I looked for a crystal among 13 crystals of three elements with a minimum direct gap of 4.620 eV, within 0.100 eV, calculating the minimum direct gap for one candidate at a time with LDA in CP2K. The crystal structures had been relaxed with r2SCAN before these calculations.

The mean atomic mass of each candidate is already known and is listed in the following table.

```
candidate  structure  mean atomic mass (u)
Al5GaN6         P31m                 24.06
CaCO3           Pnma                 20.02
KNaTe           Pnma                 63.23
Al5As4P          R3m                 46.56
Si3Ge3N8          Pm                 29.59
GaAlN2        Pca2_1                 31.18
AlIn5N6           R3                 57.09
Zn2CdS3       Cmc2_1                 56.56
Mg5SeS4         Imm2                 32.87
ScIn3N4           Pm                 55.68
AlInAs2       Pmn2_1                 72.91
TiGeO4         I-4m2                 30.75
Al7As5P2         R3m                 44.67
```

To choose among the candidates, I relied on earlier results for crystals of three elements: in these, the minimum direct gap is mostly smaller where the mean atomic mass is higher. Starting with AlInAs2, I obtain 0.474 eV. To raise the result, I turned to CaCO3, which has a lower mean atomic mass of 20.02 u. Its result is 4.673 eV. With this result, the crystal meets the target value 4.620 eV, and no further candidates were needed.